Which of 12 crystals that contain lead reaches a formation energy of −2.3162 eV/atom, within 0.0800 eV/atom? MACE-MPA-0 calculations in MACE 0.3.16 test one candidate at a time. The volume per atom of every candidate is known from earlier calculations and listed below.

```
candidate	structure	volume per atom (Å³)
SiGePbO6	P2	17.77
Hf6GaPb	Pm-3	21.33
ScPb2BiO6	P4/mmm	14.92
BaPb3O4	I4mm	23.60
BaMnPbBi	Imm2	33.49
CdPbSe2	P3m1	35.03
CdPb2Te3	P-3m1	33.02
BaSrPb2O6	Fm-3m	16.12
SnPb3Te2S2	P4/mmm	31.11
ScTaPb2O6	Imm2	14.19
ZnPb3Se4	R-3m	27.01
PbTiO3	R32	13.85
```

The choice is guided by earlier results for crystals that contain lead: a larger volume per atom has mostly come with a higher formation energy.

First up is CdPb2Te3, at −0.3906 eV/atom.

The result is too high. Next comes ScPb2BiO6, whose volume per atom is smaller (14.92 Å³). It gives −1.7126 eV/atom.

To come down, the next choice is PbTiO3, whose volume per atom of 13.85 Å³ is smaller. It gives −2.3027 eV/atom.

The result meets the target of −2.3162 eV/atom, which ends the search with this crystal.